Here we want to know what pressure brings the lattice parameter c of NdIO (P4/nmm) to 8.31 Å, within a tolerance of 0.07 Å. Each step is a calculation with PBE+D3(BJ) using VASP 6.6.1. Keep in mind that runs can only be done at the following settings: 0, 2, 4 and 8 GPa.

Starting at 0 GPa, the result is 8.91 Å. So far the value is too high. Since pressure usually shortens the lattice parameters, the next setting should lie on the side this points to, so we try 2 GPa. It gives 8.47 Å. Since the last step helped but did not go far enough, we continue to 8 GPa, which yields 7.48 Å. Now the target is bracketed by the runs at 2 GPa and 8 GPa. We choose 4 GPa, which lies in between, and get 8.10 Å. Since 2 GPa and 4 GPa are neighbouring settings and their results lie on opposite sides of 8.31 Å, there is nothing in between to try, and neither result is within the tolerance. The best we can report is 2 GPa, with 8.47 Å. Linear interpolation between the two gives about 2.9 GPa as the point where the target would be reached.

To keep track of what we did, the next table gathers each run in the order it was made.

```
pressure (GPa)  c (Å)
0                8.91
2                8.47
8                7.48
4                8.10
```